# Finding the biaxial strain in the (010) plane at which NbW3S8 (Pmm2) reaches a target mean nearest-neighbour distance

Target: a mean nearest-neighbour distance of 2.4329 Å for NbW3S8 (Pmm2), with a tolerance of 0.0020 Å. We vary the biaxial strain in the (010) plane and calculate each case with PBE+D3(BJ) in the unnamed code. The available runs are at 0, +1.2, +2.4 and +3.6 % only.

We start at 0 % and get 2.4132 Å.

The value so far is too low. Since stretching a crystal usually moves its atoms apart, the next setting to try is +2.4 %, and it gives 2.4281 Å.

A straight line through the last two runs reaches the target at about +3.2 %. The nearest available setting is +3.6 %, and it gives 2.4362 Å.

The two neighbouring settings +2.4 % and +3.6 % give results on either side of 2.4329 Å, and both are outside the tolerance. +3.6 % is the nearer of the two, with 2.4362 Å. If we connect the two results with a straight line, it meets 2.4329 Å at about +3.1 %.

Here are all of those runs together, in the order we ran them.

```
strain (%)	mean nearest-neighbour distance (Å)
0	2.4132
2.4	2.4281
3.6	2.4362
```